Volume per atom of SrMnSn (P4/nmm) as a function of pressure

Goal: find the pressure at which the volume per atom of SrMnSn (P4/nmm) reaches 27.509 Å³, within 0.080 Å³. Calculations with CHGNet 0.3.0 in the chgnet package. Runs are possible only at 0, 0.5, 1, 1.5 and 2 GPa.

First run at 1 GPa gives 27.341 Å³. Current result: too low. Because pressure lowers the volume per atom, 0.5 GPa is the setting to try next. The run gives 27.724 Å³. The search ends without a match. The target of 27.509 Å³ falls between the results for 0.5 GPa and 1 GPa, two neighbouring settings, and both miss the tolerance. 1 GPa comes closest, with 27.341 Å³. Linear interpolation puts the target near 0.78 GPa.